**Which of the crystals of four elements has the wanted effective electron mass**

Which of 11 crystals of four elements has an effective electron mass of 0.591 mₑ, within 0.030 mₑ? Candidates are calculated one by one with PBEsol in CP2K 2026.2. Structures come from an earlier relaxation with r2SCAN.

Below, the band gap of each candidate, taken from earlier calculations.

```
candidate             band gap (eV)
SrCaZr2O6 (I-42m)               3.7
AlGa3As3P (Amm2)                0.8
NaAuH2S2 (Pm)                   1.0
Rb2Au2I5Cl (Cm)                 0.6
ZnPb3SeS3 (Pm)                  0.8
BaHf2PbO6 (Amm2)                3.7
LaAl2BiO6 (P-3m1)               2.1
AlAuSeS (I2_12_12_1)            0.7
BaSrHf2O6 (I-42m)               3.9
ZrHfGe2O8 (Cm)                  3.5
LaYMgO4 (I4mm)                  2.6
```

Among crystals of four elements, those with a larger band gap mostly have a larger effective electron mass, according to earlier results. The choice follows that. A first run on ZrHfGe2O8 returns an effective electron mass of 0.517 mₑ. The last result is below the target, so the search moves to a larger band gap. BaSrHf2O6, with 3.9 eV, gives 0.581 mₑ. The search ends here, after two runs. This crystal is the one sought.